Which of 14 indium vacancies has a defect formation energy of 2.07 eV, within 0.20 eV? The defect formation energy is calculated for one candidate at a time with PET-OMat-S in UPET.

Earlier calculations give the following values of outward shift of the neighbours for the candidates.

| candidate | crystal structure | defect | mean outward shift of neighbours (Å) |
|---|---|---|---|
| InAlSb2 | Pmn2_1 | In vacancy, cell of 31 atoms | -0.4 |
| ScAlInN3 | P3m1 | In vacancy, cell of 23 atoms | 0.1 |
| In3Ni2 | P-3m1 | In vacancy (11-fold site), cell of 29 atoms | -0.1 |
| GaIn6P7 | R3m | In vacancy (site 2 of 6), cell of 41 atoms | -0.2 |
| In3Cu8Ag | R3m | In vacancy (next to 1 Ag, 12 Cu and 3 In), cell of 35 atoms | -0.1 |
| In2CuO4 | spinel | In vacancy, cell of 27 atoms | 0.2 |
| InAlN2 | Pmn2_1 | In vacancy, cell of 31 atoms | 0.2 |
| AlIn5N6 | P3m1 | In vacancy (site 1 of 5), cell of 35 atoms | 0.2 |
| Al2In2P3N | P3m1 | In vacancy (next to 3 N and 1 P), cell of 31 atoms | 0.3 |
| AlIn2Sb3 | P3m1 | In vacancy (site 1 of 2), cell of 23 atoms | -0.4 |
| In4SbAs3 | Cm | In vacancy (site 5 of 6), cell of 31 atoms | -0.4 |
| Sc2InN3 | C2/m | In vacancy, cell of 35 atoms | 0.1 |
| GaIn7N8 | P3m1 | In vacancy (site 5 of 7), cell of 47 atoms | 0.2 |
| KInTe2 | I4/mcm | In vacancy, cell of 31 atoms | 0.5 |

Guiding the choice is a trend seen in earlier results for indium vacancies: a larger outward shift of the neighbours mostly goes with a higher defect formation energy.

1. For the In vacancy in AlIn5N6, the first candidate, the result is 5.89 eV.
2. For the In vacancy in AlIn2Sb3, chosen for its smaller outward shift of the neighbours of -0.4 Å after a result that was too high, the calculation gives 2.17 eV.

The target of 2.07 eV is met within the tolerance by this crystal, and no further candidates are needed.